### Adjustment of the volume per atom of LaMn2Si2 (I4/mmm) through the strain along [110] under uniaxial stress

The aim is to identify the strain along [110] under uniaxial stress for which the volume per atom of LaMn2Si2 (I4/mmm) equals 17.66 Å³ to within 0.02 Å³. This is addressed by calculations with MACE 0.3.16 at the MACE-MPA-0 level. Only the settings 0, +1.5, +3 and +4.5 % could be sampled in the runs.

The search is started at 0 %, which yields 17.38 Å³.

Because stretching a crystal usually gives it more volume, and the current value is too low, the search was moved to +1.5 %. There, 17.53 Å³ was obtained.

A linear estimate from the last two runs places the target at about +2.8 %. The calculation is therefore performed at +3 %, the closest available setting, and yields 17.67 Å³.

The result therefore agrees with the target of 17.66 Å³ within the tolerance, so no further runs were made. In total, three runs were required.